This search asks at which share of Co replaced by Mn the lattice parameter b of ZnCo3F8 (P2/m) reaches 3.22 Å, within 0.01 Å. PBE calculations in GPAW 26.7.0 answer it. Runs exist only at the following settings: 0, 33.3, 66.7 and 100 %.

Starting at 66.7 %, the calculation gives 3.28 Å. The result exceeds the target. To learn which way to move, we add a run at 100 % and get 3.31 Å. A linear estimate from the last two runs puts the target near 0 %. We run at 0 %, the closest setting available, and obtain 3.22 Å. That matches the target of 3.22 Å within the tolerance, and the search ends after three runs.